# Screening crystals of the CsCl type for a given maximum zone-centre phonon frequency without LO shift

This section describes a search among 16 crystals of the CsCl type for a maximum zone-centre phonon frequency without LO shift of 203.3 cm⁻¹, within a tolerance of 6.0 cm⁻¹. Each candidate was calculated in turn with optB88-vdW as implemented in VASP.

For each candidate, the mean nearest-neighbour distance is already known from earlier calculations, as listed below.

| candidate | mean nearest-neighbour distance (Å) |
|---|---|
| YRh | 2.962 |
| YZn | 3.083 |
| TaMo | 2.796 |
| AlFe | 2.484 |
| TiFe | 2.549 |
| CoMo | 2.594 |
| ZrRu | 2.829 |
| YAu | 3.108 |
| FeCo | 2.452 |
| FeRh | 2.598 |
| AlNi | 2.501 |
| ZrRh | 2.850 |
| RuSi | 2.553 |
| WMo | 2.749 |
| NbMo | 2.794 |
| YMg | 3.267 |

The choice is guided by earlier results for crystals of the CsCl type: those with a larger mean nearest-neighbour distance mostly have a lower maximum zone-centre phonon frequency without LO shift.

A first calculation for YRh gives 140.6 cm⁻¹. Since the result is too low, we moved to a smaller mean nearest-neighbour distance and calculated WMo (2.749 Å), obtaining 171.6 cm⁻¹. A linear estimate from the last two results places the target near a mean nearest-neighbour distance of 2.531 Å. The closest remaining candidate is TiFe, at 2.549 Å, which gives 238.1 cm⁻¹. A straight line through the last two results puts the target at a mean nearest-neighbour distance of about 2.654 Å. Of the candidates left, FeRh comes nearest (2.598 Å), and it gives 175.8 cm⁻¹. Fitting a straight line to the last two results gives a mean nearest-neighbour distance of about 2.576 Å for the target. The next candidate is CoMo (2.594 Å), the nearest one remaining, which gives 132.9 cm⁻¹. The rule of thumb fails for CoMo, whose result lies further from the target. The mean nearest-neighbour distance alone does not determine the outcome, so we proceed with further candidates. Since the result is too low, we moved to a smaller mean nearest-neighbour distance and calculated RuSi (2.553 Å), obtaining 204.7 cm⁻¹. This meets the target: RuSi gives 204.7 cm⁻¹. In total, six runs were made.